**A search among crystals of three elements for a given Debye temperature**

This search looks among 12 crystals of three elements for one with a Debye temperature of 205.62 K, within 10.00 K. Candidates are calculated one by one with MACE-MPA-0+D3(BJ) in MACE 0.3.16. The table below shows the volume per atom for each candidate. The values come from earlier calculations.

| candidate | volume per atom (Å³) |
|---|---|
| YScO3 (R32) | 13.2 |
| CeHfO4 (P4/mmm) | 12.0 |
| Zn3Cd5Se8 (Cm) | 26.4 |
| Ga3BP4 (R3m) | 17.9 |
| Al3As2P (Imm2) | 21.8 |
| Ca3SiO (Pm-3m) | 20.9 |
| CaPbO3 (R-3) | 14.5 |
| Al8As5P3 (P2) | 21.7 |
| Na3SbS4 (I-43m) | 22.2 |
| YGaO3 (P3m1) | 12.6 |
| GaInSb2 (R3m) | 31.7 |
| La2Si2O7 (P2_1/m) | 14.8 |

Among crystals of three elements, a larger volume per atom mostly goes with a lower Debye temperature. This follows from earlier results and guides the search.

We start with Zn3Cd5Se8, which gives 188.15 K. Too low. A crystal with a smaller volume per atom is next. Na3SbS4 has 22.2 Å³ and gives 206.40 K. The result for Na3SbS4 is 206.40 K, which meets the target of 205.62 K. The search needed two runs.